This search looked for the strain along [0001] under uniaxial stress at which GaBP2 (P3m1) had a band gap of 0.26 eV, within 0.01 eV. All runs used PBE in VASP. Runs could be carried out only at -2, -1, 0, +1 and +2 %.

The first run, at 0 %, gave 0.38 eV.
The value was above the target. Since a single run gave no direction, we tried -1 % next, which gave 0.43 eV.
A linear estimate from the last two runs put the target at about +2.4 %, so we ran at +2 %, the closest setting available. It gave 0.26 eV.
This was within the tolerance, and the search ended there.

The following table records every run, in the sequence in which it was done.

```
strain (%)  band gap (eV)
0                    0.38
-1                   0.43
2                    0.26
```